Runs with r2SCAN in VASP determine at which biaxial strain in the (0001) plane the in-plane stress of GaInP2 (P3m1) comes to −5.6 GPa, within 0.5 GPa. The available settings are limited to -3, -1.5, +1.5 and +3 %.

At +1.5 % the result is 2.3 GPa. The current value is too high. It is known that more stretching needs more tensile stress. The next setting is therefore −3 %, giving −5.6 GPa. The result is within the tolerance, and the search stops.